This section determines, by PBE calculations in the unnamed plane-wave code, the biaxial strain in the (0001) plane that brings the minimum direct gap of Li2ZrTeO6 (R3) to 3.252 eV within 0.007 eV. Runs can be performed at -1.6, -0.8, 0, +0.8 and +1.6 %, and at no other setting.

At +0.8 % the calculation yields 3.149 eV.

Result below target, direction unknown. Second run at −0.8 %: 3.221 eV.

Assuming a straight line through the last two results, the target lies near −1.49 %. The run is made at the closest available setting, −1.6 %, and gives 3.253 eV.

The deviation from 3.252 eV is within the tolerance. The search is complete after three runs.